### Searching crystals that contain aluminium for a given transverse speed of sound

The question is which of 12 crystals that contain aluminium has a transverse speed of sound of 2.48 km/s, within 0.10 km/s. To answer it, the transverse speed of sound is calculated with PBEsol in the unnamed code, one candidate after the other. Earlier calculations give the mean nearest-neighbour distance for every candidate, as shown in the table.

| candidate | mean nearest-neighbour distance (Å) |
|---|---|
| AlWCN (P3m1) | 1.955 |
| CaMgAlAgS4 (I-4) | 2.374 |
| Hf3AlC (Cmcm) | 2.380 |
| AlGaAu (R-3m) | 2.603 |
| TiTaAlW (F-43m) | 2.748 |
| ScAl3O6 (R-3) | 1.885 |
| Ba2AlOsS6 (Fm-3m) | 2.547 |
| AlGa5As2P4 (Cm) | 2.369 |
| ScAlSb2O6 (R3m) | 1.957 |
| LaYAl2O6 (P4/mmm) | 2.013 |
| AlFe2Sn (P-3m1) | 2.482 |
| AlAgTeSe (I2_12_12_1) | 2.526 |

Within crystals that contain aluminium, those with a larger mean nearest-neighbour distance have mostly shown a lower transverse speed of sound in earlier results, and this guides the search.

The first candidate is AlGa5As2P4, and its transverse speed of sound comes out as 3.36 km/s.

Too high. A larger mean nearest-neighbour distance should help, so AlGaAu (2.603 Å) comes next and yields 1.83 km/s.

This is too low, so a crystal with a smaller mean nearest-neighbour distance is tried next: AlFe2Sn, whose mean nearest-neighbour distance is 2.482 Å. It gives 3.29 km/s.

A linear estimate based on the last two results points to a mean nearest-neighbour distance of about 2.549 Å, and Ba2AlOsS6, the nearest remaining candidate at 2.547 Å, yields 2.54 km/s.

That matches the target of 2.48 km/s, so this is the crystal that was sought.